Target: a maximum zone-centre phonon frequency without LO shift of 682.7 cm⁻¹ for GaInCu2O4 (P-3m1), within 0.5 cm⁻¹. Setting varied: biaxial strain in the (0001) plane. Method: MACE-MPA-0+D3(BJ) in MACE. Keep in mind that the calculations are available at -2.4, -1.2, 0, +1.2 and +2.4 % and at no other settings.

The first run, at 0 %, gives 678.6 cm⁻¹. Since the value is too low and one run says nothing about direction, we add a run at +2.4 %, which yields 672.3 cm⁻¹.

The last two runs suggest, by a straight line, a setting of about -1.6 %. At -1.2 %, the closest available, the result is 680.8 cm⁻¹. Fitting a straight line to the last two runs gives about -2.0 %. The nearest available setting, -2.4 %, yields 682.9 cm⁻¹. This falls inside the tolerance, so no further runs are needed. In total the search took four runs.